This search covers 12 crystals of space group C2/m. The aim is a density of 4.62 g/cm³, within 0.20 g/cm³, calculated with PBE+D3 in SIESTA, one crystal after another. Known beforehand for all candidates, the mean atomic mass is:

| candidate | mean atomic mass (u) |
|---|---|
| InSe | 96.90 |
| AlCl3 | 33.33 |
| Na2CO3 | 17.66 |
| La2AlGaO6 | 47.05 |
| LuInO3 | 67.56 |
| In2Ag3BiO6 | 71.52 |
| BiSbTe3 | 142.71 |
| CaCdCl4 | 49.05 |
| Bi2Sb2Te3Se3 | 128.12 |
| Al2Ga2SiO8 | 26.88 |
| Li3AlGa2O6 | 23.60 |
| Al2In2SiO8 | 33.82 |

For crystals of space group C2/m, earlier results link a higher mean atomic mass to a higher density in most cases. That guides which candidate comes next.

1. Starting candidate In2Ag3BiO6. Result: 7.22 g/cm³.
2. Too high. We pick Li3AlGa2O6 with a lower mean atomic mass of 23.60 u and obtain 4.76 g/cm³.

This crystal fits 4.62 g/cm³, so the search closes after two runs.